The question in this section is which of 9 crystals of space group Cmc2_1 has a band gap of 3.323 eV, to within 0.100 eV. The band gap was calculated one candidate at a time with WC in GPAW. The geometries come from an earlier relaxation with PBEsol. Below is a table of the candidates with their mean atomic mass, which is already known.

| candidate | mean atomic mass (u) |
|---|---|
| Ag5SbS4 | 78.94 |
| Si2As2O | 44.40 |
| Al2GaN3 | 27.62 |
| Ge2N2O | 37.85 |
| Hf2N2O | 80.20 |
| Si2N2O | 20.04 |
| Na2SiO3 | 20.34 |
| Si2P2O | 26.82 |
| Ag5BiS4 | 87.66 |

In earlier results for crystals of space group Cmc2_1, the mean atomic mass and the band gap mostly move in opposite directions, with a higher mean atomic mass going with a smaller band gap, and this guided the choice.

1. The calculation for Ag5SbS4, the first candidate, gives 0.645 eV.
2. The value is below the target, so the next candidate has a lower mean atomic mass. This is Ge2N2O (37.85 u), which gives 2.800 eV.
3. The last two results give a linear estimate of about 27.88 u for the mean atomic mass. Among those left, Al2GaN3 comes nearest at 27.62 u, and its result is 3.349 eV.

As this falls within the tolerance, this crystal is the one sought, and no further crystals were examined.